**Search for a specified density of states near the Fermi level among crystals that contain cobalt**

This memo describes a search among 10 crystals that contain cobalt for one with a density of states near the Fermi level of 0.907 states/eV per atom, within 0.030 states/eV per atom. Candidates are calculated one by one with vdW-DF-cx in SIESTA 5.4.2. The calculations were performed on structures that had been relaxed beforehand with PBEsol.

The mean atomic mass of each candidate is already known and is listed below.

```
candidate  structure  mean atomic mass (u)
MnFeCoNi        Pmm2                    57
FeCo2           Cmcm                    58
Co3Au3Sn2       R-3m                   126
CoIr            R-3m                   126
Co5Pd3          C2/m                    77
CoNiRu          Pmm2                    73
CoPt       CsCl type                   127
TiFeCoNi        Pmm2                    55
CoPdSi4         R-3m                    46
CoRh       CsCl type                    81
```

Among crystals that contain cobalt, a higher mean atomic mass has in earlier results mostly gone with a higher density of states near the Fermi level. The choice of candidates is guided accordingly.

The first candidate is CoPdSi4, whose density of states near the Fermi level comes out as 0.177 states/eV per atom. The result lies below the target, so CoRh is taken next because of its higher mean atomic mass of 81 u. It gives 1.737 states/eV per atom. A linear estimate from the last two results places the target near a mean atomic mass of 62 u. The closest remaining candidate is FeCo2, at 58 u. Its result is 1.296 states/eV per atom. To lower the result, the next crystal has a lower mean atomic mass: TiFeCoNi, at 55 u. Its calculation gives 0.925 states/eV per atom. The search is therefore complete, with this crystal as the result after four runs.